### Screening crystals of 5 elements for effective electron mass

This section identifies which of 10 crystals of 5 elements has an effective electron mass of 1.16 mₑ, within 0.04 mₑ. The effective electron mass is calculated for one candidate at a time with PBEsol in the unnamed code.

The band gap of every candidate is known from earlier calculations and is given in the following table.

| candidate | structure | band gap (eV) |
|---|---|---|
| Al4Ga2Sb3AsP2 | Pm | 0.32 |
| SiGeSnPbO8 | Imm2 | 0.48 |
| BaPbIClF2 | Pm | 3.34 |
| Al2GaIn3As3P3 | Cm | 0.49 |
| Al6Ag2AsP3Te4 | Fmm2 | 0.53 |
| Ba4I2BrClF4 | I4mm | 4.26 |
| TiZnNi3SiO8 | R3m | 0.76 |
| Ga2CuPSeS | C222_1 | 0.32 |
| AlGa3InBP6 | P1 | 1.08 |
| Cs2LiGaHF5 | Cm | 5.66 |

For crystals of 5 elements, previous results show a larger effective electron mass in most cases where the band gap is larger. This relation directs the search.

1. The initial calculation, for Al2GaIn3As3P3, yields 0.07 mₑ.
2. A result below the target calls for a crystal with a larger band gap. The next candidate, Ba4I2BrClF4 (4.26 eV), gives 0.51 mₑ.
3. Since the result is too low, Cs2LiGaHF5 is chosen next for its larger band gap (5.66 eV). Its calculation yields 1.18 mₑ.

This crystal thus meets the target of 1.16 mₑ within the tolerance and ends the search after three runs.